The question here is which pressure gives Ag (R-3m) a density of 11.381 g/cm³, within 0.030 g/cm³. We calculate the density with PBEsol, using VASP. The calculations are possible at 0, 2, 4 and 8 GPa and at no other setting.

The first run, at 4 GPa, gives 11.087 g/cm³. So far the result is too low. We know that pressure raises the density. This points to 8 GPa, which yields 11.388 g/cm³. Since the value is within the tolerance, the search ends.